**Target band gap among crystals of space group Cm**

Which of 9 crystals of space group Cm has a band gap of 2.7 eV, within 0.1 eV? The band gap is calculated with LDA in GPAW 26.7.0, one candidate at a time. All calculations use structures relaxed earlier with PBEsol.

The mean atomic mass of each candidate is already known:

| candidate | mean atomic mass (u) |
|---|---|
| AlGa2N3 | 35 |
| ZrTi2Pb3O9 | 64 |
| Ga5InAs3P3 | 65 |
| AuHgPbAs2 | 151 |
| ScAl2GaO6 | 26 |
| Sc3InO6 | 35 |
| In4As2PN | 82 |
| ScGaIn2N4 | 50 |
| Ge2BiSbTe2Se3 | 108 |

Among crystals of space group Cm, those with a higher mean atomic mass have mostly had a smaller band gap in earlier results, and the choice of candidates follows this.

Starting with Ge2BiSbTe2Se3 gives 0.0 eV. Too low, hence a lower mean atomic mass. AlGa2N3, at 35 u, gives 2.7 eV. With the result inside the tolerance of the target, this crystal is the one sought. The search took two runs.